For AgCl (rock salt), we look for the share of Ag replaced by Na that brings the density to 3.95 g/cm³, within 0.20 g/cm³. Each setting is calculated with PBEsol, using Quantum ESPRESSO. Possible runs are restricted to the settings 0, 25, 50 and 100 %.

Run 1 is at 0 %. It gives 5.89 g/cm³.

First run: extreme setting, value too high. Only the settings on one side remain, so 50 % comes next. Result: 4.02 g/cm³.

That is close enough to the target 3.95 g/cm³, and the search ends after two runs.